Volume per atom of Cu2SeS (P-6m2) as a function of pressure

The volume per atom of Cu2SeS (P-6m2) was to be brought to 18.111 Å³, within 0.100 Å³, by choice of the pressure. The runs used SevenNet-0 in SevenNet 0.13.0. Runs were possible only at the following settings: 0, 3, 6, 9 and 12 GPa.

At 0 GPa, the first run gave 18.773 Å³. Because pressure lowers the volume per atom and the value so far was too high, the setting 6 GPa was tried next. It gave 17.505 Å³. From the last two runs, a linear estimate pointed to about 3.1 GPa. At 3 GPa, the nearest setting available, the result was 18.071 Å³. This was close enough to 18.111 Å³, and the search was closed after three runs.